At which biaxial strain in the (0001) plane does the Fermi velocity of PtRu (R-3m) reach 4.50 ×10⁵ m/s, within 0.01 ×10⁵ m/s? Calculations with PBEsol in VASP 6.6.1 answer the question. Calculations are available only at -0.5, 0, +0.5 and +1 %.

The first run, at 0 %, gives 4.42 ×10⁵ m/s.
That is too low. To find out which way the value moves, a second run is made at +1 %, and it gives 4.50 ×10⁵ m/s.
The target is reached within the tolerance, and the search finishes here.